Using GPAW with local orbitals and LDA, we look for the thickness of a film with (11-20) faces at which the calculated ionisation energy of ZnTe (wurtzite) equals 5.478 eV, allowing a deviation of 0.010 eV. The structures entering these calculations come from an earlier relaxation with PBEsol. Keep in mind that runs are available only at 4.3, 6.4, 8.6 and 10.7 Å, so the answer has to be one of these values.

The first calculation, at 4.3 Å, yields 5.760 eV. Since the first run already sat at an end of the range and came out too high, the search can only move the other way. 8.6 Å gives 5.555 eV. The result improved but did not reach the target, so we continue to 10.7 Å, where the calculation gives 5.477 eV. This meets the target of 5.478 eV within the tolerance, and the search is complete.